### Which of the films that contain copper has the wanted electron affinity

The question is which of 14 films that contain copper reaches an electron affinity of 3.6 eV within 0.1 eV. Each candidate gets its own PBEsol calculation in GPAW. Below is the band gap of each candidate, taken from earlier calculations.

```json
[
  {"candidate": "CuBr(110)", "crystal structure": "zinc blende", "film": "11.9 Å", "band gap (eV)": 1.2},
  {"candidate": "CuI(110)", "crystal structure": "zinc blende", "film": "10.6 Å", "band gap (eV)": 1.6},
  {"candidate": "LuCuIN(11-20)", "crystal structure": "P3m1", "film": "7.4 Å", "band gap (eV)": 1.4},
  {"candidate": "InCuSeS(11-20)", "crystal structure": "P3m1", "film": "8.0 Å", "band gap (eV)": 0.6},
  {"candidate": "LaCuO2(11-20)", "crystal structure": "R-3m", "film": "5.7 Å", "band gap (eV)": 1.7},
  {"candidate": "Cs2NbCuSe4(100)", "crystal structure": "Fddd", "film": "5.7 Å", "band gap (eV)": 0.2},
  {"candidate": "TiCu4S4(001)", "crystal structure": "I-42m", "film": "5.2 Å", "band gap (eV)": 0.7},
  {"candidate": "CdCu2GeSe4(100)", "crystal structure": "I-42m", "film": "11.5 Å", "band gap (eV)": 0.8},
  {"candidate": "Cu4Au2S3(001)", "crystal structure": "–", "film": "8 Å, Au at the surface", "band gap (eV)": 0.9},
  {"candidate": "CuCl(11-20)", "crystal structure": "wurtzite", "film": "7.4 Å", "band gap (eV)": 1.4},
  {"candidate": "SrCu2SiS4(100)", "crystal structure": "I-42m", "film": "9.2 Å", "band gap (eV)": 1.3},
  {"candidate": "CuAgS(100)", "crystal structure": "Cmcm", "film": "7.8 Å", "band gap (eV)": 1.4},
  {"candidate": "CuAsS(010)", "crystal structure": "Pnma", "film": "5.6 Å", "band gap (eV)": 0.9},
  {"candidate": "LiCuBrCl(11-20)", "crystal structure": "P3m1", "film": "9.7 Å", "band gap (eV)": 2.1}
]
```

In earlier results for films that contain copper, the band gap and the electron affinity mostly move in opposite directions, with a larger band gap usually meaning a smaller electron affinity. This guides my choice.

My first calculation is for CuBr(110). The result is 4.0 eV.

The result is too high. Next is LuCuIN(11-20), whose band gap is larger at 1.4 eV, and it gives 2.6 eV.

Going by a straight line through the last two results, the target lies near a band gap of 1.3 eV. The closest remaining candidate is SrCu2SiS4(100), at 1.3 eV, which gives 3.6 eV.

So this is the one, found after three runs.